We look for the biaxial strain in the (11-20) plane that gives Mn3Pt2W3 (P-6m2) a strain normal to the plane of -1.4 %, to within 0.3 %, using PBE in CP2K. The setup allows runs at -3, -1.5, +1.5 and +3 % and at no other settings.

First run at -1.5 %: 1.6 %.

The current value is too high. Because a crystal that is stretched in a plane usually gets thinner across it, the search continues with +1.5 % and gets -1.3 %.

This meets the target of -1.4 %, so no further runs are needed.